# Matching a required mean nearest-neighbour distance within a set of crystals of space group Aem2

This entry documents a search among 13 crystals of space group Aem2 for a mean nearest-neighbour distance of 2.5590 Å (tolerance 0.0300 Å), evaluating candidates individually with PBEsol in VASP. Listed below is the mean atomic mass of each candidate, which is known beforehand.

```
candidate   mean atomic mass (u)
MgIn2SnAs4                    84
ZnAg2SnTe4                   114
CaZnSnSe4                     77
ZnCu2GeTe4                    97
Mg2SiSnN4                     31
CdSnAs2                       95
GaInHgTe4                    128
InCuO                         65
GaInHgSe4                    100
GaH3NF3                       18
Hf3TaSiGe                    136
GaInHgS4                      73
Cu2ZnSnS4                     55
```

For crystals of space group Aem2, earlier results indicate that mean atomic mass and mean nearest-neighbour distance mostly rise together. Candidates with a higher mean atomic mass are therefore expected to have a larger mean nearest-neighbour distance.

1. Calculated first, Mg2SiSnN4 has a mean nearest-neighbour distance of 1.8644 Å.
2. Too low, so the search moves to a higher mean atomic mass. CdSnAs2, with 95 u, gives 2.6043 Å.
3. As the result exceeds the target, the next candidate should have a lower mean atomic mass. MgIn2SnAs4, with 84 u, yields 2.6080 Å.
4. The result for MgIn2SnAs4 does not follow the rule of thumb and lies further from the target. The mean atomic mass alone is thus an incomplete guide. To bring the result down, a crystal with a lower mean atomic mass is chosen, namely CaZnSnSe4 at 77 u, and it yields 2.5381 Å.

The search therefore ends with this crystal, having required four runs in total.